**Identifying a crystal with the required minimum direct gap from among crystals that contain platinum**

We require a crystal, from 9 crystals that contain platinum, whose minimum direct gap is 2.12 eV (tolerance 0.09 eV). Each candidate is calculated in turn with VASP at the r2SCAN level.

Each candidate's mean atomic mass is known in advance, as shown here.

| candidate | structure | mean atomic mass (u) |
|---|---|---|
| Cs2PtH6 | Fm-3m | 51.9 |
| K2PtCl4 | P4/mmm | 59.3 |
| TaGaPt | half-Heusler | 148.6 |
| Rb2PtI6 | Fm-3m | 125.3 |
| TiPtSi | half-Heusler | 90.3 |
| Cs2PtBr6 | Fm-3m | 104.5 |
| Cs2PtI3F3 | Fmm2 | 99.8 |
| Cs2PtF6 | Fm-3m | 63.9 |
| Sr2PtSeO6 | C2/m | 54.5 |

Earlier results for crystals that contain platinum show that those with a higher mean atomic mass mostly have a smaller minimum direct gap. This guides the choice of candidates. The first calculation, for Cs2PtH6, yields 4.23 eV. Being too high, this points towards a higher mean atomic mass. The candidate Cs2PtBr6, with a mean atomic mass of 104.5 u, gives 1.60 eV. The last two results, joined by a straight line, point to a mean atomic mass of about 94.1 u. TiPtSi, with 90.3 u, is the closest remaining candidate and gives 2.09 eV. The result lies within tolerance of the target of 2.12 eV, so the search closes with this crystal.